This experiment searches 12 crystals of space group P2/m for a maximum zone-centre phonon frequency without LO shift of 357 cm⁻¹, allowing 6 cm⁻¹ either way. Each candidate is calculated separately with LDA, using SIESTA 5.4.2. The following values of mean nearest-neighbour distance come from earlier calculations on the candidates.

```
candidate,mean nearest-neighbour distance (Å)
In2NiCu,2.577
Al2CuAu,2.599
HfPtS4,2.429
HfSnSe2S2,2.580
HfTaSe4,2.596
PtReS4,2.361
TaSnSe4,2.606
FeNiPt2,2.597
PtSnS4,2.418
ZrSnSe4,2.691
BiSbTe3,3.052
Nb3W,2.759
```

The choice of candidates is guided by a trend seen in earlier results for crystals of space group P2/m: where the mean nearest-neighbour distance is larger, the maximum zone-centre phonon frequency without LO shift is mostly lower.

Starting with ZrSnSe4, the calculated maximum zone-centre phonon frequency without LO shift is 248 cm⁻¹.

The value is too low, so the search turns to a smaller mean nearest-neighbour distance: HfPtS4, at 2.429 Å, gives 356 cm⁻¹.

The deviation is within the tolerance. The crystal sought has therefore been found after two runs.